This section searches 9 crystals that contain cadmium for a volume per atom of 34.87 Å³, with a tolerance of 0.60 Å³. The calculations use RPBE+D4 in VASP and proceed candidate by candidate.

The following table gives the known mean atomic mass of each candidate.

```
candidate    structure  mean atomic mass (u)
CdTe       zinc blende                 120.0
CdF2          fluorite                  50.1
CdS        zinc blende                  72.2
CdSe         rock salt                  95.7
CdSe          wurtzite                  95.7
CdS          rock salt                  72.2
CdS            WC type                  72.2
CdS           wurtzite                  72.2
CdO          rock salt                  64.2
```

In earlier results for crystals that contain cadmium, the mean atomic mass and the volume per atom mostly rise together, so a higher mean atomic mass points to a larger volume per atom. This rule informs the choice. Starting with CdS (rock salt), we obtain 19.52 Å³. The value lies below the target. A higher mean atomic mass is called for, and CdTe, at 120.0 u, gives 34.67 Å³. The result falls within the tolerance around the target. This crystal is therefore the one looked for, found after two runs.